Locating the share of Si replaced by Ge at which Si (diamond) reached the desired density

The search concerned Si (diamond): at which share of Si replaced by Ge would its density be 4.920 g/cm³, within 0.050 g/cm³? It was carried out with PET-OMat-S in UPET. Calculations could be performed at 0, 12.5, 50, 87.5 and 100 %, and at these settings alone.

A first run was made at 100 %. It gave 5.027 g/cm³.

The first run used the extreme setting at one end of the available range, and its value was already too high. Only settings on one side of it could therefore bring the value down, and the next run used 50 %, which gave 3.809 g/cm³.

Since the results at 50 % and 100 % lay on either side of the target, 87.5 % was chosen next, between them. The value there was 4.755 g/cm³.

87.5 % and 100 % were neighbouring settings, and the target of 4.920 g/cm³ lay between their results, yet neither came within the tolerance. The closer was 100 %, with 5.027 g/cm³. A straight line between the two results reached the target at about 95 %.